# Searching crystals of space group Cm for a target Debye temperature

The question here is which of 10 crystals of space group Cm has a Debye temperature of 362.7 K, within 10.0 K. The Debye temperature is calculated with r2SCAN in the unnamed plane-wave code, one candidate at a time. Earlier calculations give the mean nearest-neighbour distance for every candidate, as shown in the following table.

| candidate | mean nearest-neighbour distance (Å) |
|---|---|
| ZrHf2SnO8 | 2.05 |
| AlGaInAs3 | 2.48 |
| SiGe2Sn | 2.46 |
| HfTi2Pb3O9 | 2.01 |
| AlGaInSb3 | 2.69 |
| Si9Ge2Sn | 2.38 |
| AlGaInP3 | 2.39 |
| AlGaInN3 | 1.94 |
| YSc4InN6 | 2.25 |
| Si7Ge3SnC5 | 2.03 |

For crystals of space group Cm, earlier results suggest that a larger mean nearest-neighbour distance usually comes with a lower Debye temperature, and the search follows this. The search begins with Si7Ge3SnC5, and the result is 583.9 K. The result lies above the target, so the search moves to a larger mean nearest-neighbour distance. AlGaInP3, at 2.39 Å, gives 411.8 K. A linear estimate from the last two results points to a mean nearest-neighbour distance of about 2.49 Å. The closest candidate left is AlGaInAs3, at 2.48 Å. It gives 322.2 K. A straight line through the two latest results meets the target at a mean nearest-neighbour distance of about 2.44 Å, so the next candidate is SiGe2Sn, at 2.46 Å. It yields 354.7 K. This is the crystal we were looking for, and the search ends here.